Search over 13 crystals of space group P-4m2. Target effective electron mass: 0.38 mₑ within 0.02 mₑ. Each candidate is a separate PBEsol calculation in VASP 6.6.1. Earlier calculations give the band gap for every candidate. These values are listed here.

| candidate | band gap (eV) |
|---|---|
| Al3AgAs2Se2 | 1.0 |
| Li4Ti2SiSnO10 | 3.3 |
| Al3CuAs2Se2 | 0.9 |
| Mg4TeSeS2 | 1.5 |
| Al3AuAs2Se2 | 0.4 |
| ZnCd2HgS4 | 0.7 |
| ZrHfSn2O8 | 3.2 |
| ZnCdTe2 | 0.8 |
| Na3Ag3I2O2 | 0.4 |
| Rb4AlGa3O8 | 2.8 |
| SiGeSn2O8 | 2.5 |
| Cd4TeS3 | 0.5 |
| TiSnC2 | 0.6 |

For crystals of space group P-4m2, earlier results link band gap and effective electron mass. A larger band gap mostly means a larger effective electron mass. The next candidate is chosen on that basis. First: ZnCdTe2. Result: 0.07 mₑ. The value is too low, so the search moves to a larger band gap. Mg4TeSeS2 has 1.5 eV, and its result is 0.25 mₑ. That is too low. Next comes a crystal with a larger band gap: SiGeSn2O8, at 2.5 eV. It gives 0.38 mₑ. This crystal fits. The search is complete after three runs.